### Screening of crystals of space group Pm for a specified volume per atom

To find which of 14 crystals of space group Pm reaches a volume per atom of 7.1 Å³ to within 0.6 Å³, candidates were calculated in turn using PBEsol as implemented in Quantum ESPRESSO. The following table lists the candidates with their previously known mean atomic masses.

```
candidate    mean atomic mass (u)
Ta2Nb2V2C5N                  60.3
SiC2N4                       15.4
Cd4Hg4SeS7                   97.2
MgZn8CdSe10                  72.5
Ca12As3PN4                   39.6
Al3GaSb2As2                  68.0
TaNbVC2N                     60.5
Ga2InBAs4                    70.6
Al4SbAs2P                    51.3
GaAl3N4                      25.8
In2Ag5Au2Pd                 126.9
Cd4SeS3                      78.1
Al3P2N                       26.2
Zn6WTeN8                     51.0
```

Among crystals of space group Pm, a higher mean atomic mass has in earlier results mostly gone with a larger volume per atom, which served as a guide in choosing the next candidate.

The initial candidate, In2Ag5Au2Pd, has a calculated volume per atom of 17.5 Å³. Too high a value calls for a lower mean atomic mass, so MgZn8CdSe10, with 72.5 u, follows and gives 23.2 Å³. The value for MgZn8CdSe10 departs from the expected trend, and the mean atomic mass is therefore not all that counts. As the value is above the target, SiC2N4 is chosen next for its lower mean atomic mass of 15.4 u, and it gives 7.4 Å³. Its result meets the target of 7.1 Å³ within the tolerance, which identifies it as the crystal sought.